Locating a crystal of required ionisation energy among films with (11-20) faces

Among 11 films with (11-20) faces we look for a crystal whose ionisation energy is 3.853 eV to within 0.100 eV. Each candidate is calculated separately with PBE, using SIESTA 5.4.2. For each candidate, the table lists the band gap obtained in earlier calculations.

| candidate | crystal structure | film | band gap (eV) |
|---|---|---|---|
| ZrSiC2(11-20) | R3m | 8.3 Å | 0.72 |
| SiGe2Sn(11-20) | R3m | 4.2 Å, H-capped | 1.92 |
| ScInCdO4(11-20) | R3m | 8.7 Å | 1.37 |
| MgZnHgS3(11-20) | P3m1 | 4.0 Å | 2.69 |
| AlGaSbAs(11-20) | P3m1 | 8.5 Å | 1.18 |
| AlIn2SbAs2(11-20) | P3m1 | 6.6 Å | 0.55 |
| GaIn2As3(11-20) | – | 11 Å, As at the surface | 0.77 |
| YScInN3(11-20) | P3m1 | 6.7 Å | 0.93 |
| MgZnO2(11-20) | R-3m | 4.6 Å | 0.22 |
| Al5As2P3(11-20) | R3m | 4.0 Å | 2.19 |
| Al2O3(11-20) | R3m | 10.6 Å | 3.24 |

For films with (11-20) faces, earlier results indicate that a larger band gap mostly goes with a higher ionisation energy. The search uses this relation.

The search begins with GaIn2As3(11-20), and the result is 4.794 eV. The last value is too high. Choosing a smaller band gap leads to AlIn2SbAs2(11-20), with a band gap of 0.55 eV, which gives 4.896 eV. With AlIn2SbAs2(11-20), the value went in the wrong direction. The band gap evidently does not decide the result on its own, and the search goes on. A candidate with a smaller band gap should bring the value down. The next one is MgZnO2(11-20), whose band gap is 0.22 eV, and it gives 3.917 eV. With a result this close to 3.853 eV, this crystal is the one looked for, and the search is complete.